Here we search for the biaxial strain in the (001) plane that brings the band gap of Ga5InP6 (Cm) to 0.95 eV within 0.02 eV, using PBE in the unnamed code. Only -1.5, 0, +1.5 and +3 % can be chosen as settings for a run.

The first run, at 0 %, gives 1.11 eV. Too high. With only one point we do not yet know which way to move, so we run at -1.5 % and get 1.16 eV. The direction was wrong, so we go to the other side, to +1.5 %, and get 0.96 eV. This is close enough to 0.95 eV, so the search is complete after three runs.